### Matching a wanted ionisation energy within films with (010) faces: a computational search

Which of 13 films with (010) faces has an ionisation energy of 6.05 eV, within 0.10 eV? We calculate the ionisation energy one candidate at a time with HSE06@PBE in GPAW 26.7.0. Before the calculations, the structures were relaxed using PBEsol.

The table below lists the band gap for every candidate, taken from earlier calculations.

```
candidate,crystal structure,film,band gap (eV)
Mg3Zn2O5(010),Immm,8.5 Å,4.202
Sr3As4(010),Fdd2,8.9 Å,1.223
TaInO4(010),P2/c,17.4 Å,4.853
Ge4SnTe5(010),Cm,8.4 Å,0.833
YTlBr4(010),Cmmm,5.2 Å,4.391
InAlN2(010),Pmc2_1,11.5 Å,2.132
Al2B3P5(010),Cm,5.1 Å,0.739
Ge2PNO(010),Cc,12.4 Å,2.214
AlGaAsP(010),Pmc2_1,20.4 Å,1.686
Ga5As3P2(010),Cm,5.9 Å,0.833
BaCSNCl(010),P2_1/m,9.1 Å,5.199
AlGa4InAs6(010),Cm,12.2 Å,1.440
AlIn2As3(010),Imm2,18.9 Å,1.410
```

We are guided by a trend from earlier results for films with (010) faces: a larger band gap mostly comes with a higher ionisation energy.

The first candidate is Sr3As4(010), with an ionisation energy of 3.62 eV.

The value is too low, and TaInO4(010), having a larger band gap of 4.853 eV, is therefore examined. It gives 8.26 eV.

To bring the value down, the search moves to a smaller band gap and takes AlGaAsP(010) (1.686 eV), which gives 5.55 eV.

A linear estimate from the last two points suggests a band gap near 2.270 eV. Of those left, Ge2PNO(010), at 2.214 eV, comes closest and yields 6.22 eV.

By a linear estimate the target lies at a band gap of about 2.080 eV. InAlN2(010) (2.132 eV) is the nearest candidate left and gives 6.04 eV.

That matches the target of 6.05 eV, so this is the crystal sought.